Among 12 crystals of four elements, we look for a crystal whose formation energy equals −2.1648 eV/atom within 0.1000 eV/atom. Each candidate is calculated in turn with MACE-MPA-0+D3(BJ) in MACE.

Earlier calculations report the mean nearest-neighbour distance of all candidates, and the table below summarises these values.

```
candidate,structure,mean nearest-neighbour distance (Å)
InAgTeS,C2,2.6067
Sr3Nb2ZnO9,P-3m1,2.1518
Sc2GaInSe6,P-6m2,2.6176
La2TiBiO6,R3,2.1112
LaSc4InN6,C2/m,2.2094
Ga3InCd2O8,R-3m,2.0562
CsRb3As4O8,Pm,2.0558
Sc3Ga2InN6,C2/m,2.1559
ZrSnSe2S2,Pm,2.5923
NaLaHf2O6,P4/mmm,2.1992
LuNbSi2O8,I-4m2,1.7208
HgPbTeSe,R3m,2.8107
```

Among crystals of four elements, a larger mean nearest-neighbour distance mostly goes with a higher formation energy in earlier results. We use this trend to choose the next candidate.

1. The first candidate, Sc2GaInSe6, gives −0.9582 eV/atom.
2. Being above the target, this points to a crystal with a smaller mean nearest-neighbour distance, and LaSc4InN6, at 2.2094 Å, yields −1.5491 eV/atom.
3. The straight line through the last two results meets the target at a mean nearest-neighbour distance of about 1.7841 Å, so LuNbSi2O8, with 1.7208 Å, comes next. It gives −3.1195 eV/atom.
4. The last two results place the target at a mean nearest-neighbour distance of about 2.0178 Å on a straight line. Nearest among the remaining crystals is CsRb3As4O8 (2.0558 Å), which gave −1.6920 eV/atom.

Search terminated without result. From the results so far and the search rule, the sought crystal should have a mean nearest-neighbour distance between 1.7208 Å and 2.0558 Å. None of the untried candidates falls in this interval. Closest value obtained: −1.6920 eV/atom, for CsRb3As4O8.